Search for the biaxial strain in the (0001) plane that gives AlCuO2 (P6_3/mmc) a target minimum direct gap

At which biaxial strain in the (0001) plane does AlCuO2 (P6_3/mmc) have a minimum direct gap of 2.552 eV? A deviation of up to 0.007 eV is accepted. The search uses vdW-DF-C09 calculations run in SIESTA. The geometries come from a prior relaxation with PBEsol. Only the settings -2, -1, 0, +1 and +2 % are available for runs.

The search starts at 0 %. The result is 2.620 eV. This value is too high. One run does not show which way to go. A second run is therefore made at +1 %. It gives 2.653 eV. A straight line through the last two runs reaches the target at about -2.1 %. The nearest available setting is -2 %. It gives 2.554 eV. This matches the target of 2.552 eV closely enough. The search ends.

The table below lists all runs described above, in the order in which they were made.

```
strain (%)  minimum direct gap (eV)
0                             2.620
1                             2.653
-2                            2.554
```